## MoP (WC type): density against pressure

The question is what pressure brings the density of MoP (WC type) to 7.590 g/cm³, give or take 0.030 g/cm³. It is settled by PET-MAD-S 1.6 calculations in UPET. Calculations are limited to 0, 2.5, 5 and 10 GPa.

A first run is made at 0 GPa. It gives 7.307 g/cm³.

The value so far is too low. Since pressure raises the density, the next setting is 5 GPa, on the side this points to. It gives 7.491 g/cm³.

A straight line through the last two runs reaches the target at about 7.7 GPa. The nearest available setting, 10 GPa, gives 7.664 g/cm³.

No available setting reaches 7.590 g/cm³ within the tolerance. The target sits between the neighbouring settings 5 GPa and 10 GPa, and a straight line between their results meets it at about 7.9 GPa. The nearer of the two is 10 GPa, which gives 7.664 g/cm³.